Among 13 crystals of four elements, I wanted to find one with a band gap of 1.241 eV, allowing 0.100 eV. Rather than calculating all of them, I computed the band gap with B3LYP in VASP 6.6.1 for one candidate after another. Before these calculations, I relaxed the structures with a different method, PBE. For each candidate the mean atomic mass is already known. It is listed in the following table.

```json
[
  {"candidate": "GaCuSeS", "structure": "Cc", "mean atomic mass (u)": 61.1},
  {"candidate": "ScBiSeO2", "structure": "Cmcm", "mean atomic mass (u)": 73.0},
  {"candidate": "KScZr2O6", "structure": "Amm2", "mean atomic mass (u)": 36.2},
  {"candidate": "Zr2TiSiO8", "structure": "I-4m2", "mean atomic mass (u)": 32.2},
  {"candidate": "AlGaIn2N4", "structure": "P-42m", "mean atomic mass (u)": 47.8},
  {"candidate": "YAl2GaN4", "structure": "P3m1", "mean atomic mass (u)": 33.6},
  {"candidate": "CsPH2O4", "structure": "P2_1/m", "mean atomic mass (u)": 28.7},
  {"candidate": "Ca2ZrHfS6", "structure": "R3", "mean atomic mass (u)": 54.2},
  {"candidate": "AlGaIn2As4", "structure": "P-42m", "mean atomic mass (u)": 78.3},
  {"candidate": "Sr2TiSnO6", "structure": "I4/m", "mean atomic mass (u)": 43.8},
  {"candidate": "Sr2TiSnO6", "structure": "Fm-3m", "mean atomic mass (u)": 43.8},
  {"candidate": "AlGaIn2P4", "structure": "P-42m", "mean atomic mass (u)": 56.3},
  {"candidate": "NaSr3BiO6", "structure": "R-3c", "mean atomic mass (u)": 53.7}
]
```

My choice is guided by earlier results for crystals of four elements, in which those with a higher mean atomic mass mostly show a smaller band gap.

1. For KScZr2O6, the first candidate, I obtain 5.348 eV.
2. As the value is too high, I went on to AlGaIn2As4, whose mean atomic mass of 78.3 u is higher. The calculation gives 1.173 eV.

This is the crystal I was looking for, so the search ends here, after two runs.